### Finding a target volume per atom in crystals with the Heusler structure that contain palladium

We search 12 crystals with the Heusler structure that contain palladium for one with a volume per atom of 16.1 Å³, within 0.2 Å³. Each candidate is calculated separately with PET-OMAD-S in UPET. The table lists the known mean atomic mass of every candidate.

```
candidate  mean atomic mass (u)
LuPd2Sn                     127
LiPd2Pb                     107
Al2CdPd                      68
LiTiPd2                      67
LiPd2Si                      62
LuPd2Pb                     149
ZnPd2Bi                     122
TiAgPd2                      92
Sc2NiPd                      64
LiIn2Pd                      86
HfInPd2                     127
TiZnPd2                      82
```

In crystals with the Heusler structure that contain palladium, a larger volume per atom mostly goes with a higher mean atomic mass, according to earlier results. This guides the search. The first candidate is ZnPd2Bi. Its volume per atom comes out as 17.2 Å³. Since the result is too high, the next candidate has a lower mean atomic mass: LiPd2Pb, at 107 u, giving 16.3 Å³. This crystal fits, and the search is done after two runs.